At what share of As replaced by P does Al2SbAs (P3m1) arrive at a lattice parameter a of 4.0921 Å, give or take 0.0040 Å? The search below answers this with PBEsol calculations in VASP. Because runs can only be performed at 0, 33.3, 66.7 and 100 %, the question comes down to choosing among these settings.

At 66.7 %, the opening run comes out at 4.1215 Å. The result lies above the target. To find out which way to go, a second run is made at 33.3 %, and it gives 4.1487 Å. Going that way made things worse, so the search switches sides and lands at 100 %, with a result of 4.0945 Å. This result is close enough to the target of 4.0921 Å, and the search stops.